Among 12 films with (10-10) faces that contain nitrogen, one with an electron affinity of 4.2 eV within 0.1 eV is the goal. We compute the electron affinity candidate by candidate with PBEsol in Quantum ESPRESSO. Earlier calculations give the band gap of each candidate, as the table below lists.

| candidate | crystal structure | film | band gap (eV) |
|---|---|---|---|
| ScGa2N3(10-10) | – | 8 Å, Sc at the surface | 1.47 |
| GaIn3N4(10-10) | – | 12 Å, Ga at the surface | 0.34 |
| Al4As3N(10-10) | – | 14 Å, N at the surface | 0.89 |
| Y2Sc4Ga3N9(10-10) | – | 8 Å, Y at the surface | 0.96 |
| InN(10-10) | – | 12 Å, In at the surface | 0.20 |
| ScAl3In2N6(10-10) | P31m | 4.9 Å | 1.05 |
| Sc4Al2Ga3N9(10-10) | – | 8 Å, Al at the surface | 0.65 |
| Al2BN3(10-10) | – | 8 Å, B at the surface | 3.30 |
| Ga2BN3(10-10) | – | 8 Å, B at the surface | 2.09 |
| Sc2AlN3(10-10) | P-3m1 | 8.0 Å | 0.77 |
| ScAl2Ga3N6(10-10) | P31m | 4.8 Å | 1.74 |
| AlN(10-10) | wurtzite | 13.5 Å | 2.72 |

The search draws on a trend among films with (10-10) faces that contain nitrogen: in earlier results, those with a larger band gap mostly show a smaller electron affinity.

1. The first candidate is ScAl2Ga3N6(10-10), and its electron affinity is 4.0 eV.
2. To raise the result, the next candidate is ScGa2N3(10-10), whose band gap of 1.47 eV is smaller. It gives 2.2 eV.
3. The result for ScGa2N3(10-10) moves away from the target, against the rule of thumb, so the band gap is not all that matters. The search goes on. To raise the result, the next candidate is InN(10-10), whose band gap of 0.20 eV is smaller. It gives 5.0 eV.
4. A linear estimate calls for a band gap of about 0.56 eV. The nearest candidate still untried is Sc4Al2Ga3N9(10-10), at 0.65 eV, and its result is 4.7 eV.
5. A straight line through the last two results puts the target at a band gap of about 1.40 eV. Of the candidates left, ScAl3In2N6(10-10) comes nearest with 1.05 eV, and it gives 4.1 eV.

The search therefore ends with this crystal, after five runs.